Which of 13 crystals that contain calcium has a shear modulus of 45.36 GPa, within 3.00 GPa? Calculations with PET-OMat-S+D3(BJ) in UPET 0.3.1, one candidate at a time, can find out. The table below lists the mean nearest-neighbour distance of each candidate, taken from earlier calculations.

<table>
<tr><th>candidate</th><th>mean nearest-neighbour distance (Å)</th></tr>
<tr><td>CaCdI4 (P2/m)</td><td>3.040</td></tr>
<tr><td>CaCdBr4 (C2/m)</td><td>2.826</td></tr>
<tr><td>BaCa2AsP (P4mm)</td><td>2.846</td></tr>
<tr><td>Cs2CaZnBr6 (Fm-3m)</td><td>2.901</td></tr>
<tr><td>Ca3AsN (Pm-3m)</td><td>2.547</td></tr>
<tr><td>CsRbCa2I6 (P4/mmm)</td><td>3.299</td></tr>
<tr><td>CaMg2BiAs (P3m1)</td><td>2.804</td></tr>
<tr><td>Ca6GeO8 (Fm-3m)</td><td>2.184</td></tr>
<tr><td>Ca3Se2S (P-6m2)</td><td>2.888</td></tr>
<tr><td>Cs5SrCaP3 (I-4m2)</td><td>3.421</td></tr>
<tr><td>CaTiO3 (cubic perovskite)</td><td>2.091</td></tr>
<tr><td>CaMgBr2Cl2 (Cm)</td><td>2.615</td></tr>
<tr><td>CaCdBr4 (P2/m)</td><td>2.828</td></tr>
</table>

For crystals that contain calcium, earlier calculations suggest that the shear modulus is mostly lower when the mean nearest-neighbour distance is larger. The choice of candidates follows that trend.

The search starts with BaCa2AsP, which gives 8.14 GPa.

Since the value is below the target, Ca3AsN follows, its mean nearest-neighbour distance of 2.547 Å being smaller. It returns 57.06 GPa.

A linear estimate aims at a mean nearest-neighbour distance of about 2.619 Å, and CaMgBr2Cl2, at 2.615 Å, is the nearest candidate remaining. It gives 9.71 GPa.

After three runs, the search ends without a match. Judging by the results so far and the rule that steered the search, the crystal being sought should have a mean nearest-neighbour distance between 2.547 Å and 2.615 Å, yet none of the untried candidates falls in that range. The nearest result came from Ca3AsN, at 57.06 GPa.